**Setting the lattice thermal conductivity at 300 K of InSb (zinc blende) by pressure**

The target is a lattice thermal conductivity at 300 K of 12.43 W/(m K) for InSb (zinc blende), within 0.30 W/(m K). I varied the pressure and calculated each setting with PBEsol in VASP. At the moment the only settings I can compute are 0, 1, 2 and 3 GPa.

I started at 0 GPa. That gives 13.99 W/(m K). Since the first run already used a setting at the end of the range, there was nowhere to go but back. Its value had been too high. I moved to 1 GPa. That run gives 13.98 W/(m K). The change went the right way but fell short. Going on to 2 GPa gives 13.11 W/(m K). From the last two runs, a linear estimate gives about 2.8 GPa. The closest available choice is 3 GPa. The result there is 11.52 W/(m K). So there is no setting that works. 12.43 W/(m K) lies between what 2 GPa and 3 GPa give, and they are adjacent. Both results are outside the tolerance. Of the two, 2 GPa is closer at 13.11 W/(m K). A straight-line estimate gives about 2.4 GPa for the target.

Here are all the runs, in the order I made them.

| pressure (GPa) | lattice thermal conductivity at 300 K (W/(m K)) |
|---|---|
| 0 | 13.99 |
| 1 | 13.98 |
| 2 | 13.11 |
| 3 | 11.52 |